The lattice parameter c of Bi2SeO2 (I4/mmm) as a function of share of Se replaced by Te

At what share of Se replaced by Te is the lattice parameter c of Bi2SeO2 (I4/mmm) equal to 12.309 Å, within 0.008 Å? We settle this with r2SCAN calculations in the unnamed plane-wave code. Keep in mind that the runs are limited to 0, 7.69, 12.5 and 20 %.

A first run at 7.69 % comes out at 12.324 Å.

That is too high, and one run cannot tell us which way to go, so we try 20 % next. It gives 12.394 Å.

That step went the wrong way, so we try 0 %, on the other side. It gives 12.284 Å.

No setting works here. The settings 0 % and 7.69 % are neighbours, and the target 12.309 Å falls between their results without either being close enough. The best we can do is 7.69 %, at 12.324 Å. Interpolating linearly, the target would be hit at about 4.8 %.

For reference, every run from this section is collected in the following table, from first to last.

```
share replaced (%)   c (Å)
7.69                12.324
20                  12.394
0                   12.284
```